Candidates come from a set of 13 crystals that contain phosphorus, and PBE+D3 calculations in Quantum ESPRESSO give the minimum direct gap of each in turn until one reaches 2.766 eV, within 0.100 eV. All calculations use structures relaxed beforehand with PBEsol. The table below lists the known mean atomic mass for every candidate.

```
candidate    structure  mean atomic mass (u)
Al2AsP             R3m                 39.96
GaAlP2             R3m                 39.66
AlInSbP           Pmm2                 73.63
Zn3P2O8         P2_1/c                 29.70
GaP               R-3m                 50.35
Ga3InAsP3         P3m1                 61.48
GaInP2             R3m                 61.62
GaP        zinc blende                 50.35
CdHgPBr           Pmm2                105.97
In5As2P3           R3m                 81.69
AlBP2              R3m                 24.93
Li5PO            F-43m                 11.67
BP            wurtzite                 20.89
```

For crystals that contain phosphorus, earlier results indicate that the mean atomic mass and the minimum direct gap mostly move in opposite directions. The search therefore picks candidates by their mean atomic mass.

First, we calculate Ga3InAsP3 and obtain 0.769 eV.

This is too low, so the next candidate has a lower mean atomic mass: BP, at 20.89 u. It gives 2.749 eV.

With this result, the crystal matches the target, and the search finishes.